The target was a transverse speed of sound of 1.903 km/s, with a tolerance of 0.020 km/s, and the candidates were 10 crystals of space group Cm. Each run used EAM in LAMMPS 22 Jul 2025 and covered a single candidate.

The table below listed the candidates with their mean atomic mass, which was known before the search began.

```
candidate	mean atomic mass (u)
FeCo3Ni	58.3
Fe3CoNiPd	65.3
Fe3Co3Ni4Pd2	66.0
FePd5	98.0
Co4NiCu	59.7
NiCuAgPd	84.1
Ti2Al3Cu	40.0
Fe3CoNi3	57.5
Co5Cu	59.7
CoCu5Pt	81.7
```

Among crystals of space group Cm, earlier results showed that the transverse speed of sound was mostly lower where the mean atomic mass was higher. The search followed this trend. The first candidate was Co5Cu, whose transverse speed of sound came out as 2.721 km/s. Since the last result was too high, a candidate with a higher mean atomic mass was taken. For NiCuAgPd (84.1 u), 1.902 km/s was obtained. With the value inside the tolerance around the target of 1.903 km/s, this crystal was the answer, found after two runs.